Which of these 17 films with (010) faces that contain germanium has a work function of 2.266 eV, within 0.100 eV? We calculate the work function one candidate at a time with PBEsol in VASP 6.6.1.

Earlier calculations already give the mean nearest-neighbour distance of each candidate, listed below.

| candidate | crystal structure | film | mean nearest-neighbour distance (Å) |
|---|---|---|---|
| TiTaGe2(010) | Amm2 | 9.0 Å | 2.63 |
| NiRuSiGe(010) | Pmn2_1 | 11.0 Å | 2.35 |
| CoNiGe2(010) | Pmn2_1 | 10.5 Å | 2.33 |
| NiPdSiGe(010) | Pmc2_1 | 17.8 Å | 2.36 |
| CoCuSiGe(010) | Pmc2_1 | 11.5 Å | 2.31 |
| Ba2Si3Ge(010) | Imm2 | 4.7 Å | 2.65 |
| Ni2Pt2Si3Ge(010) | – | 11 Å, Ge at the surface | 2.36 |
| W3Si5Ge(010) | Cm | 9.1 Å | 2.53 |
| Na6ZnGe2(010) | C2/m | 5.2 Å | 2.70 |
| Ti2SiGe(010) | P-6m2 | 7.0 Å | 2.44 |
| Si3GeC2(010) | Cc | 15.2 Å | 1.96 |
| HfTiSiGe(010) | P2_1/m | 3.7 Å | 2.57 |
| Ta2Si3Ge(010) | Amm2 | 4.6 Å | 2.56 |
| PtGe(010) | Pnma | 7.4 Å | 2.46 |
| TiSiGe(010) | Fdd2 | 10.8 Å | 2.57 |
| PdPtSiGe(010) | P2_1/m | 3.6 Å | 2.40 |
| NiPtGe2(010) | P2_1/m | 7.2 Å | 2.37 |

In earlier results for films with (010) faces that contain germanium, those with a larger mean nearest-neighbour distance have tended to show a smaller work function, and we use that to choose the next candidate.

1. The search opens with NiRuSiGe(010). Its work function is 4.625 eV.
2. To bring the value down to the target, we chose a crystal with a larger mean nearest-neighbour distance, namely Ba2Si3Ge(010) at 2.65 Å. The result is 2.298 eV.

That matches the target of 2.266 eV, so this crystal is our answer and the search is done.